### Matching a set volume per atom within crystals of space group P4_12_12

Which of the 9 crystals of space group P4_12_12 reaches a volume per atom of 11.16 Å³, within 0.60 Å³, follows from calculations with SevenNet-l3i5 in SevenNet, run for one candidate at a time. The table below gives the known mean atomic mass for all candidates.

<table>
<tr><th>candidate</th><th>mean atomic mass (u)</th></tr>
<tr><td>TeO2</td><td>53.20</td></tr>
<tr><td>GeO2</td><td>34.88</td></tr>
<tr><td>LiGaO2</td><td>27.17</td></tr>
<tr><td>LiAlO2</td><td>16.48</td></tr>
<tr><td>BaPt2S3</td><td>103.95</td></tr>
<tr><td>SiO2</td><td>20.03</td></tr>
<tr><td>SeO2</td><td>36.99</td></tr>
<tr><td>BaPt2Se3</td><td>127.40</td></tr>
<tr><td>BaPt2Te3</td><td>151.72</td></tr>
</table>

Earlier results for crystals of space group P4_12_12 show that those with a higher mean atomic mass mostly have a larger volume per atom. This guides the choice of candidates. GeO2 comes first and gives 15.81 Å³. The result exceeds the target. The search moves to a lower mean atomic mass and takes LiAlO2 (16.48 u), which gives 10.81 Å³. This crystal is the one the search looks for, so the search stops here.